**Volume per atom of Pd5Pt3Ge8 (Pm) as a function of biaxial strain in the (100) plane**

At which biaxial strain in the (100) plane does the volume per atom of Pd5Pt3Ge8 (Pm) reach 16.87 Å³, within 0.01 Å³? Calculations with PBE in VASP 6.6.1 answer this. The data set covers -0.5, 0, +0.5 and +1 % and no other settings.

The search begins at +0.5 %, with a result of 16.80 Å³.

The value so far is too low. Since stretching a crystal usually gives it more volume, the next run uses +1 %. It gives 16.87 Å³.

This is close enough to 16.87 Å³. The search is complete.